**The formation energy of crystals of space group I4mm and a search for a target value**

Using PBEsol in VASP 6.6.1, I calculate the formation energy of one candidate at a time until one of 14 crystals of space group I4mm reaches -1.663 eV/atom, within 0.100 eV/atom. The table shows the mean nearest-neighbour distance of the candidates, taken from earlier calculations.

```
candidate    mean nearest-neighbour distance (Å)
Y2Sc4GaN7                                   2.17
YSc3InN5                                    2.24
NaAgHgO2                                    2.15
Hf2Ti2VN5                                   2.10
Ca3MnReSe7                                  2.59
SrNi2BiP                                    2.48
CaCuSnO4                                    2.04
Ti2VMo2N5                                   2.08
Zr3HfSi4S4                                  2.58
Zr3HfPb4O12                                 2.13
Ti2VC2N                                     2.09
LuYMgO4                                     2.00
HfMoS5                                      2.27
Ca3NbAlO7                                   2.01
```

Among crystals of space group I4mm, a larger mean nearest-neighbour distance mostly goes with a higher formation energy, as earlier results show. This tells me which candidate to try.

The first candidate is Zr3HfPb4O12. Its formation energy comes out as -2.585 eV/atom. The result lies below the target. Next I take HfMoS5, with a larger mean nearest-neighbour distance of 2.27 Å, and obtain -0.445 eV/atom. If I draw a straight line through the last two results, the target falls at a mean nearest-neighbour distance of about 2.19 Å. The closest remaining candidate is Y2Sc4GaN7, at 2.17 Å, and it yields -1.666 eV/atom. This crystal meets the requirement, so no further candidates need to be checked.